Sought: the biaxial strain in its plane that brings the minimum direct gap of ZrTiSnSe6 (single layer) to 0.93 eV, within 0.01 eV. Each run uses r2SCAN in the unnamed code. Runs are restricted to -1.2, 0, +1.2 and +2.4 %, and the search is confined to these settings.

A first run at 0 % yields 0.78 eV.

That lies below the target. To find the direction, a second run is made at -1.2 %, and it gives 0.68 eV.

The step took the result further from the target, so the search turns to +1.2 %. It gives 0.86 eV.

A straight line through the last two runs reaches the target at about +2.1 %. The nearest available setting, +2.4 %, gives 0.93 eV.

That result is within the tolerance, and the search stops after four runs.

Taken together, the runs form the sequence shown in the table below, from first to last.

```
strain (%),minimum direct gap (eV)
0,0.78
-1.2,0.68
1.2,0.86
2.4,0.93
```